Among 13 sheets that contain hafnium, I'm looking for one whose band gap comes to 0.535 eV, within 0.040 eV. Method: PBE+D3(BJ) in GPAW 26.7.0, one candidate per run.

Here is the mean nearest-neighbour distance for each candidate, taken from earlier calculations.

```
candidate	form	mean nearest-neighbour distance (Å)
HfNCl	single layer	2.2869
HfTaTe2Se2	3 layers	2.6814
Hf3Te2Se2S2	single layer	2.6316
HfSn2Se2S4	2 layers	2.5937
Zr2HfSe6	2 layers	2.6741
ZrHf3Se7S	single layer	2.6416
HfS2	3 layers	2.5435
ZrHfNbS6	2 layers	2.5028
SrHfTe6	single layer	3.0611
Hf2IBrN2	turned 180°, I over Hf	2.4214
ZrHfTaSe6	single layer	2.6338
ZrHfSe4	2 layers	2.6734
HfTiS6	single layer	2.3006
```

Among sheets that contain hafnium, a larger mean nearest-neighbour distance has mostly gone with a smaller band gap in earlier results, so the search uses that as a guide.

Starting with ZrHfNbS6, the calculated band gap is 0.000 eV. The result is below the target, so the next candidate should have a smaller mean nearest-neighbour distance. HfTiS6 has 2.3006 Å and comes out at 0.556 eV. This result fits, so this crystal is the answer and the search ends.